Crystals that contain aluminium screened for a prescribed Debye temperature

A Debye temperature of 705.48 K, within 20.00 K, is the target of this search among 12 crystals that contain aluminium. For each candidate, the Debye temperature is obtained from a separate MACE-MPA-0 calculation in MACE 0.3.16. Before the search, the mean atomic mass of each candidate is already available, as shown in the following table.

\begin{tabular}{lrr}
\hline
candidate & structure & mean atomic mass (u) \\
\hline
Ti3Al2Cu2 & I4mm & 46 \\
YAl2 & cubic Laves & 48 \\
AlGa3Ag4O8 & P-3m1 & 50 \\
Al8CoNi7 & Pmmm & 43 \\
Al4As3P & P-43m & 45 \\
Ta4AlTe4Se4 & F-43m & 121 \\
Al6As3P2N & P3m1 & 39 \\
AlGa3P2N2 & Cmm2 & 41 \\
AlInCu2O5 & P6\_3/mmc & 39 \\
Al4GeO8 & C2/m & 24 \\
Sc3AlO6 & R-3 & 26 \\
AlIn5P6 & Cm & 66 \\
\hline
\end{tabular}

Candidates are selected using a trend found in earlier results for crystals that contain aluminium: those with a higher mean atomic mass mostly have a lower Debye temperature. The calculation of YAl2 is carried out first and gives 452.65 K. A lower mean atomic mass is sought in the next candidate because the last result lies below the target. This leads to Al4GeO8, with 24 u, which gives 758.58 K. Drawing a straight line through the last two points, the target should sit near a mean atomic mass of 28 u. Sc3AlO6 is nearest among those left, with 26 u, and comes out at 706.86 K. This is within the tolerance around the target of 705.48 K, so this crystal is the one sought. The search is ended after three runs.